The density of CaMg2Sb2 (P-3m1) should come to 4.12 g/cm³, within 0.03 g/cm³. I searched for the pressure that does this, using PBEsol in SIESTA 5.4.2. The calculations can only be done at 0, 2, 4, 6 and 8 GPa, so those are the values to pick from.

I started at 0 GPa. That gave 3.95 g/cm³. The value so far is too low. We know that pressure raises the density. So I tried 4 GPa next. It gives 4.27 g/cm³. A straight line through the last two runs reaches the target at about 2.1 GPa. The nearest available setting is 2 GPa. It gave 4.11 g/cm³. This lies within the tolerance of the target. The search took three runs.